Searching crystals of space group Amm2 for a given density of states near the Fermi level

The density of states near the Fermi level is to be 0.17 states/eV per atom, within 0.02 states/eV per atom, for one of 11 crystals of space group Amm2. Candidates are calculated singly with PBE, using ABINIT.

The table gives the known mean atomic mass of each candidate.

| candidate | mean atomic mass (u) |
|---|---|
| Ta2VCN2 | 75.48 |
| HfWSi4 | 79.11 |
| ZrSiGe2 | 66.14 |
| ZrTiSi4 | 41.91 |
| CrCoB2 | 33.14 |
| Ta2MoCN2 | 82.98 |
| TiWSi4 | 57.34 |
| ZrHf3N2 | 109.12 |
| Zr2HfAl3Ni3 | 68.66 |
| VWSi4 | 57.85 |
| TiTaSi4 | 56.86 |

Among crystals of space group Amm2, a higher mean atomic mass has mostly gone with a lower density of states near the Fermi level in earlier results, and we use this to choose.

First, VWSi4: 0.67 states/eV per atom. The result is too high, so a crystal with a higher mean atomic mass comes next: Ta2MoCN2, with a mean atomic mass of 82.98 u. It gives 0.18 states/eV per atom. We have found the crystal matching 0.17 states/eV per atom, after two runs.